The aim is to find, among 10 crystals of space group Cmmm that contain selenium, a crystal whose density is 4.53 g/cm³ within 0.20 g/cm³. Each candidate is calculated in turn with SevenNet-0 in SevenNet 0.13.0. The table gives the mean atomic mass, already known, for every candidate.

<table>
<tr><th>candidate</th><th>mean atomic mass (u)</th></tr>
<tr><td>TiGeSe4</td><td>72.73</td></tr>
<tr><td>NbSeO</td><td>62.63</td></tr>
<tr><td>Na2YSe2F</td><td>51.97</td></tr>
<tr><td>TaSeO</td><td>91.97</td></tr>
<tr><td>Ge3SnSe4</td><td>81.56</td></tr>
<tr><td>Ta2Se5</td><td>108.11</td></tr>
<tr><td>CdSn2Pb3Se6</td><td>120.44</td></tr>
<tr><td>Bi4TeSeO4</td><td>110.65</td></tr>
<tr><td>GePbSe4</td><td>99.29</td></tr>
<tr><td>Mg3ZnSe4</td><td>56.77</td></tr>
</table>

For crystals of space group Cmmm that contain selenium, earlier results show that the density is mostly higher when the mean atomic mass is higher, so the next candidate is chosen with that in mind. First up is Bi4TeSeO4, with a result of 9.23 g/cm³. Too high, so the search moves to a lower mean atomic mass. Na2YSe2F, at 51.97 u, gives 3.56 g/cm³. By a straight line through the last two results, the target lies at a mean atomic mass of roughly 62.01 u. Next is NbSeO (62.63 u), with a result of 6.17 g/cm³. The last two results, joined by a straight line, suggest a mean atomic mass of about 55.93 u. Among the remaining crystals, Mg3ZnSe4 at 56.77 u is closest. It gives 4.57 g/cm³. Its result matches the target of 4.53 g/cm³ within the tolerance, and the search stops after four runs.